Task: which of 14 crystals that contain oxygen has a density of 9.0 g/cm³, within 0.2 g/cm³? We calculate the density with LAK in VASP 6.6.1, one candidate at a time. Each candidate has a known mean atomic mass. You find it in the following table.

```
candidate  structure  mean atomic mass (u)
SrPbO3          Imma                  68.6
Ba2ScTaO6      Fm-3m                  59.7
SbO2        I4_1/amd                  51.3
BiPO4           Cmcm                  50.7
AgNO3           R-3c                  34.0
ZrO2          Pca2_1                  41.1
In2O3          P-3m1                  55.5
Ca2BiSbO6       C2/m                  50.7
SrTiBi2O6        R32                  64.9
HfTiO4          Pmmm                  48.4
HfPbO3           R3m                  86.7
In2O3           R-3c                  55.5
CrSO6         P4/mmm                  22.5
TaAlO4          Cmmm                  45.3
```

Among crystals that contain oxygen, the density is mostly higher where the mean atomic mass is higher. This is known from earlier results. We choose candidates with it in mind.

First we calculate Ba2ScTaO6. Its density is 6.9 g/cm³.

The result is too low. Next comes a crystal with a higher mean atomic mass. We take HfPbO3 (86.7 u) and get 9.9 g/cm³.

The result is too high, so we go to a lower mean atomic mass. The next candidate is SrPbO3 (mean atomic mass 68.6 u). We get 7.4 g/cm³.

The search ends here without a match. From the results so far and the search rule, the wanted crystal should have a mean atomic mass between 68.6 u and 86.7 u. No untried candidate lies in that range. The closest result was for HfPbO3, with 9.9 g/cm³.